The question is which of 8 crystals of space group Cmmm has a bulk modulus of 216.85 GPa, to within 4.00 GPa. We answer it with PET-OMAD-S calculations in UPET, one candidate at a time.

Earlier calculations report the mean nearest-neighbour distance of all candidates, and the table below summarises these values.

```
candidate   mean nearest-neighbour distance (Å)
Cu2AuPdSn2                               2.6479
Hf2AlGa                                  2.9218
TiNbAl6                                  2.6945
W2MoS8O                                  2.2677
ScAlGa2N4                                2.0826
HfNbAl6                                  2.7305
Mg3ZnO4                                  2.1049
ScAlIn2N4                                2.1817
```

We rely on earlier results for crystals of space group Cmmm, in which a larger mean nearest-neighbour distance mostly accompanies a lower bulk modulus, to select among the candidates.

The search begins with Hf2AlGa, which yields 118.93 GPa. The value falls short of the target, and we choose W2MoS8O, whose mean nearest-neighbour distance is smaller at 2.2677 Å. It gives 78.73 GPa. For W2MoS8O, the value departs from the target instead of approaching it, so mean nearest-neighbour distance only partly guides the choice. We proceed with further candidates. To bring the value up, we select ScAlGa2N4, whose mean nearest-neighbour distance of 2.0826 Å is smaller, and obtain 218.02 GPa. With this result, the search finds the crystal that matches the target of 216.85 GPa.